# Finding the biaxial strain in the (0001) plane at which HgO (P3_221) reaches a target band gap

The goal is a band gap of 1.358 eV for HgO (P3_221), within 0.006 eV, by adjusting the biaxial strain in the (0001) plane. The runs below were done with r2SCAN+rVV10 in VASP. Before these calculations, the structures had been relaxed with a different method, PBE+D3(BJ). Of all the settings one might want, only -1.5, -0.75, 0, +0.75 and +1.5 % can actually be computed.

The first run, at 0 %, gives 1.411 eV.

Too high so far. To see which way the value moves, a second run at −1.5 % is needed, and it gives 1.357 eV. This result is close enough to 1.358 eV, and the search ends after two runs.